Looking for the biaxial strain in the (100) plane that puts the mean nearest-neighbour distance of Ge5Sn (Imm2) at 2.560 Å to within 0.002 Å, using rev-vdW-DF2 calculations in CP2K. The available settings are limited to 0, +0.8, +1.6 and +2.4 %, and the answer must be sought among these.

Starting point 0 %, result 2.532 Å.

+0.8 % is the next setting to try, since the current value is too low and stretching a crystal usually moves its atoms apart. It comes out at 2.545 Å.

Drawing a straight line through the last two points puts the target near +1.72 %. So next is +1.6 %: 2.559 Å.

That is within the tolerance, so the search stops here after three runs.